Finding the pressure that gives WMoS2O2 (P-6m2) a chosen density

We want the density of WMoS2O2 (P-6m2) at 7.962 g/cm³, within 0.030 g/cm³. Calculations with LDA in VASP tell us which pressure achieves this. Runs are available at 0, 2, 4 and 6 GPa and at no other setting, so the answer must be one of these.

Our first setting is 0 GPa. It gives 7.447 g/cm³. So far the result is too low. We know that pressure raises the density. This points us to 4 GPa, and the run there gives 7.874 g/cm³.

The direction is right and the step too short, so we continue to 6 GPa and obtain 8.019 g/cm³. The search ends without a match. Between the neighbouring settings 4 GPa and 6 GPa the result crosses 7.962 g/cm³, yet both miss the tolerance. 6 GPa gives the nearest value, 8.019 g/cm³, and the crossing lies at about 5.2 GPa by linear interpolation.